## Selecting a crystal from films with (0001) faces by its ionisation energy

The aim is to find which of 13 films with (0001) faces has an ionisation energy of 4.843 eV, within 0.100 eV. The ionisation energy is calculated for one candidate at a time, with PBE in VASP. Each crystal structure had first been relaxed using PBEsol. Earlier calculations give the band gap of every candidate. These values are collected in the table below.

```
candidate         crystal structure                    film  band gap (eV)
Si15Sb2N18(0001)                  –  7 Å, Sb at the surface          1.504
Si15P2N18(0001)                   –   7 Å, P at the surface          1.481
Si15As2N18(0001)                  –  7 Å, As at the surface          1.177
Rh2O3(0001)                    R-3c                   6.9 Å          0.311
TlMo3Te3(0001)               P6_3/m                   9.1 Å          0.166
Sn(0001)                   P6_3/mmc         3.8 Å, H-capped          0.709
InCu3O2(0001)                  R-3m                  13.0 Å          0.319
In2O3(0001)                    R-3c                   4.8 Å          1.252
SiO2(0001)                   P3_121                   5.5 Å          3.541
In2S3(0001)                    R-3c                  11.7 Å          0.915
SnO2(0001)                   P3_221                  10.4 Å          1.824
Mg3P2(0001)                   P-3m1                  13.0 Å          1.725
Si3N4(0001)                  P6_3/m                   7.3 Å          1.919
```

The choice of candidates rests on earlier results for films with (0001) faces. In these, the ionisation energy is mostly higher where the band gap is larger.

The first candidate, Si15P2N18(0001), gives 5.781 eV. The result is above the target. The next candidate, Sn(0001), has a smaller band gap of 0.709 eV and gives 4.882 eV. With this result, the target of 4.843 eV is met within the tolerance. The crystal sought has thus been found.